Formation energy among crystals that contain indium

The question considered here is which of 9 crystals that contain indium has a formation energy of -1.54 eV/atom, within 0.05 eV/atom. The formation energy is calculated for one candidate at a time with PBE in SIESTA 5.4.2.

The table below gives, for each candidate, the volume per atom obtained in earlier calculations.

```
candidate                 volume per atom (Å³)
Ga4In4Sb3As3P2 (C2)                       28.5
Sc3InN4 (P2_1/m)                          12.0
Y2ScInN4 (I-4m2)                          13.7
InCu2Ag (F-43m)                           16.0
Al2InAsP2 (Imm2)                          23.7
AlIn3P4 (I-42m)                           25.2
In4Te3S (Cmmm)                            32.6
RbBaInP2 (P-4m2)                          40.7
InWO3 (cubic perovskite)                  12.9
```

For crystals that contain indium, previous results indicate that the formation energy is mostly higher where the volume per atom is larger. The choice of the next candidate is based on this trend.

The search begins with In4Te3S. Its formation energy is calculated to be -0.35 eV/atom. Being too high, this result points to a crystal with a smaller volume per atom. The choice falls on Y2ScInN4 (13.7 Å³), which yields -1.42 eV/atom. Since the value is too high, Sc3InN4 is calculated next, its volume per atom (12.0 Å³) being smaller. The result is -1.55 eV/atom. Its value lies within the tolerance, and this crystal is accordingly the one that was sought. The search required three runs.